# Searching crystals that contain carbon for a target elastic constant C11

Target: an elastic constant C11 of 419 GPa, within 10 GPa. Candidates: 10 crystals that contain carbon. I calculate them one by one with PBE, in the unnamed code. Earlier calculations give the formation energy of each candidate:

<table>
<tr><th>candidate</th><th>structure</th><th>formation energy (eV/atom)</th></tr>
<tr><td>HfMoCN</td><td>P-3m1</td><td>-0.4226</td></tr>
<tr><td>TiSi5C6</td><td>P3m1</td><td>-0.2122</td></tr>
<tr><td>GeSn4C3</td><td>P-43m</td><td>0.7896</td></tr>
<tr><td>Ta2C</td><td>P-31m</td><td>-0.6122</td></tr>
<tr><td>Nb2WCN2</td><td>P3m1</td><td>-0.7558</td></tr>
<tr><td>HfNb3C2N2</td><td>P-6m2</td><td>-0.9611</td></tr>
<tr><td>HfWC2</td><td>P4/mmm</td><td>-0.4046</td></tr>
<tr><td>SnC</td><td>P6_3mc</td><td>0.7500</td></tr>
<tr><td>Si4SnC5</td><td>R3m</td><td>0.0527</td></tr>
<tr><td>LiAgC12</td><td>P6/mmm</td><td>0.0142</td></tr>
</table>

I rely on a trend seen in earlier results for crystals that contain carbon: a higher formation energy usually means a lower elastic constant C11.

1. I begin with HfNb3C2N2 and get an elastic constant C11 of 535 GPa.
2. Too high. Moving to a higher formation energy, the next choice is HfMoCN (-0.4226 eV/atom), which yields 415 GPa.

That is the crystal sought. I needed two runs to find it.